The minimum direct gap of ScInCu2O4 (P-3m1) as a function of biaxial strain in the (0001) plane: locating a target value

The aim here is to find the biaxial strain in the (0001) plane at which the minimum direct gap of ScInCu2O4 (P-3m1) comes to 1.09 eV, within 0.01 eV. Each step is a PBE calculation run in Quantum ESPRESSO. Calculations are available only at -3, -2, -1 and 0 %, so the answer has to be one of these settings.

Starting at 0 %, we find 0.99 eV.

The first run used a setting at the end of the available range, and its result was too low. Only settings on one side therefore remain, and the next to try is −2 %, which gives 1.06 eV.

The linear estimate from the last two runs is about −2.9 %. The nearest setting we can use is −3 %, giving 1.08 eV.

With 1.08 eV at −3 %, the target of 1.09 eV is met, after three runs.